**Search over biaxial strain in the (0001) plane for a chosen in-plane stress of WMoSe2S2 (P3m1)**

The aim was to find the biaxial strain in the (0001) plane at which the in-plane stress of WMoSe2S2 (P3m1) reached -1.044 GPa, within 0.200 GPa. This was determined by calculations with GFN1-xTB in tblite. The runs were restricted to the following settings: -1, -0.5, +0.5 and +1 %.

Starting at +0.5 %, the calculation returned 1.012 GPa. The value so far was too high. Since more stretching needs more tensile stress, the next run used -1 %, which gave -1.974 GPa. A straight line through the last two runs reached the target at about -0.53 %. The nearest available setting, -0.5 %, gave -0.957 GPa. With this value inside the tolerance, the search was complete after three runs.